# Adjusting biaxial strain in the (110) plane to reach a chosen density in BaTi2PbO6 (P4/mmm)

Target: a density of 6.98 g/cm³ for BaTi2PbO6 (P4/mmm), within 0.01 g/cm³. To get there, the biaxial strain in the (110) plane is changed and each run is calculated in MACE with MACE-MPA-0+D3(BJ). We can set up runs at -1, 0, +1 and +2 % and at no other setting.

Run 1, at 0 %, yields 7.06 g/cm³. Stretching a crystal usually lowers its density. With the value too high, that points to +2 % as the next setting. Result: 6.88 g/cm³. Drawing a straight line through the two latest results points to roughly +0.9 %. At +1 %, the nearest setting, the value is 6.97 g/cm³. This meets the target of 6.98 g/cm³. Search ends.